# Finding a target minimum direct gap among crystals that contain aluminium

Target: a minimum direct gap of 3.63 eV, tolerance 0.20 eV, among 14 crystals that contain aluminium. The calculations use LAK in VASP and treat one candidate at a time. A prior relaxation with LDA supplies the structures used here.

The table gives the known mean atomic mass of each candidate.

```
candidate,structure,mean atomic mass (u)
TaAlSi2O8,I-4m2,32.67
AlAs,wurtzite,50.95
YScAl2O6,I-42m,28.38
AlGa3Sb4,R3m,90.40
VAlPb2O6,Amm2,58.83
Sc2AlGaO6,Cm,28.26
AlGa2InAs4,Cm,72.62
GaAlN2,P3m1,31.18
Al2InSb2As,I-4m2,81.20
AlIn3O6,R3,46.74
ScAl2BiO6,I-42m,40.39
Sc2AlN3,Cmcm,26.49
Lu2AlGaO6,C2/m,54.26
AlBAs2,R3m,46.91
```

In crystals that contain aluminium, a higher mean atomic mass usually comes with a smaller minimum direct gap, according to earlier results. The search relies on this.

We start with Sc2AlGaO6. Its minimum direct gap comes out as 5.07 eV. The value is too high. Next comes AlBAs2, with a higher mean atomic mass of 46.91 u, and it gives 1.24 eV. By a straight line through the last two results, the target lies near a mean atomic mass of 35.27 u. Closest among those left is TaAlSi2O8 with 32.67 u, and it gives 5.22 eV. The linear estimate from the last two results is a mean atomic mass of about 38.36 u. The nearest remaining candidate is ScAl2BiO6, at 40.39 u, which gives 3.52 eV. The value falls within the tolerance, which makes this the crystal the search looks for.